**Candidates from crystals that contain molybdenum with a prescribed maximum zone-centre phonon frequency without LO shift**

We sought, among 10 crystals that contain molybdenum, a crystal with a maximum zone-centre phonon frequency without LO shift of 938.85 cm⁻¹, within 20.00 cm⁻¹. The maximum zone-centre phonon frequency without LO shift was calculated for one candidate at a time with PET-MAD-S 1.6+D3(BJ) in UPET 0.3.1. The table below lists the candidates together with their mean atomic mass, which is known in advance.

```
candidate	mean atomic mass (u)
WMoSe2S2 (P-6m2)	84
Mo2Te3Se (P3m1)	109
W2MoS6 (P3m1)	73
MoSiN2F4 (Amm2)	29
CdMoTeO6 (P-42_1m)	48
WMoTeS3 (Cm)	84
WMoTe4 (P-6m2)	132
MoAsBr (R3m)	84
Li2Mo6P3Cl3 (Pm)	56
TaReMo2S8 (Pmm2)	68
```

Previous results for crystals that contain molybdenum show a general tendency for the maximum zone-centre phonon frequency without LO shift to be lower when the mean atomic mass is higher, and candidates were chosen with this in mind.

For TaReMo2S8, taken first, the result is 441.28 cm⁻¹. The result is under the target, so we moved to MoSiN2F4, a crystal with a lower mean atomic mass (29 u). Its value is 1235.16 cm⁻¹. Joining the last two points by a straight line suggests a mean atomic mass of roughly 44 u. We therefore calculated CdMoTeO6 (48 u), the closest of those left, obtaining 937.47 cm⁻¹. This crystal meets the requirement, and no further candidates were examined.